Which pressure gives La2AlRuO6 (P4/mmm) the density we want

The question here is at which pressure the density of La2AlRuO6 (P4/mmm) reaches 7.510 g/cm³, within 0.030 g/cm³. We answer it with PBEsol calculations in VASP 6.6.1. Only a fixed set of settings is available for runs, namely 0, 4, 8 and 16 GPa.

We start at 0 GPa and get 7.298 g/cm³. Given that pressure raises the density, and with the last value too low, the search moves on to 4 GPa. That run gives 7.432 g/cm³. A straight line through the last two runs reaches the target at about 6.3 GPa. The nearest available setting is 8 GPa, which gives 7.557 g/cm³. No setting hits the target here. 4 GPa and 8 GPa sit next to each other and their results bracket 7.510 g/cm³, yet both miss the tolerance. The nearest one is 8 GPa, at 7.557 g/cm³, and interpolating linearly between them puts the target at roughly 6.5 GPa.